**Finding the biaxial strain in the (11-20) plane at which Sc2In (P6_3/mmc) reaches a target volume per atom**

The question: at which biaxial strain in the (11-20) plane does the volume per atom of Sc2In (P6_3/mmc) reach 23.17 Å³, within 0.02 Å³? We answer it with MACE-MPA-0 calculations in MACE. Only -0.5, 0, +0.5 and +1 % can be used as settings.

The first run is at 0 %. It gives 23.33 Å³.

The value so far is too high. Since stretching a crystal usually gives it more volume, the next setting is -0.5 %. It gives 23.18 Å³. Close enough. The search stops after two runs.